# Finding a target effective electron mass among crystals that contain aluminium

Which of 10 crystals that contain aluminium has an effective electron mass of 0.287 mₑ, within 0.010 mₑ? The effective electron mass is calculated with PBE in CP2K, one candidate at a time. These calculations start from structures relaxed beforehand with PBEsol.

The following table lists the band gap of the candidates. All values come from earlier calculations.

| candidate | structure | band gap (eV) |
|---|---|---|
| Sc2AlInN4 | R-3m | 1.4 |
| AlGaInP3 | P3m1 | 1.1 |
| AlAsO4 | P-42_1m | 1.6 |
| LaAl2BiO6 | I-42m | 2.4 |
| LaLuAl2O6 | I-42m | 3.8 |
| AlGaIn2O6 | R-3 | 2.0 |
| ScAl2GaN4 | Pm | 3.2 |
| YAlO3 | R32 | 4.3 |
| Al2Ga2Se5S | Cm | 0.7 |
| ScAl2In3N6 | Cm | 1.2 |

In earlier results for crystals that contain aluminium, the band gap and the effective electron mass mostly rise together. A larger band gap thus points to a larger effective electron mass. This guides the choice.

1. The search begins with ScAl2In3N6, which gives an effective electron mass of 0.181 mₑ.
2. The value falls short of the target. A larger band gap is called for. AlGaIn2O6 has 2.0 eV and gives 0.232 mₑ.
3. A straight line through the last two results puts the target at a band gap of about 2.9 eV. Of the crystals left, ScAl2GaN4 comes nearest, with 3.2 eV. It gives 0.320 mₑ.
4. A linear estimate from the last two results points to a band gap near 2.7 eV. The closest remaining candidate is LaAl2BiO6 (2.4 eV). Its result is 0.285 mₑ.

This is the crystal that was sought.